The aim is to find the biaxial strain in the (010) plane at which WMo2Si6 (C222) has a density of 7.380 g/cm³, within 0.020 g/cm³. The density is calculated with PBEsol in GPAW 26.7.0. Only the settings -1.5, -0.75, 0, +0.75 and +1.5 % are accessible to the calculations.

The first run, at 0 %, gives 7.551 g/cm³. +1.5 % is chosen next because the value so far is too high and stretching a crystal usually lowers its density. It gives 7.380 g/cm³. This is within the tolerance of the target, and the search stops after two runs.